### The share of Ga replaced by Sn at which AlGa2N3 (Imm2) reaches a target maximum gap near the Fermi level

For AlGa2N3 (Imm2), we search for the share of Ga replaced by Sn that gives a maximum gap near the Fermi level of 1.5 eV within 0.1 eV. The calculations use PBEsol in the unnamed code. Only the settings 0, 5.56, 10 and 25 % are open to calculation.

Our first run uses 10 % and returns 2.0 eV.

The value is too high. With only one run we cannot tell the direction, so we try 5.56 % as well and obtain 2.1 eV.

A straight line through the last two runs reaches the target at about 32.2 %. The nearest available setting is 25 %, and it gives 1.5 eV.

This is close enough to the target of 1.5 eV, which ends the search after three runs.